SnO2 (rutile): finding the thickness of a film with (100) faces that gives a chosen electron affinity

At what thickness of a film with (100) faces does the electron affinity of SnO2 (rutile) reach 6.77 eV, within 0.02 eV? Calculations with LDA in VASP answer this question. Before these calculations, the structures were relaxed with PBEsol. Calculations can be run only at the settings 4.8, 7.1, 9.5 and 11.9 Å.

We begin at 11.9 Å. The result is 6.86 eV. With the first run at the edge of the range and its value too high, one side of the range is closed. The next run is at 7.1 Å. Its value is 6.67 eV.

The results at 7.1 Å and 11.9 Å bracket the target. A run at 9.5 Å, which lies between them, yields 6.78 eV. With this result the target is met within the tolerance. In total the search took three runs.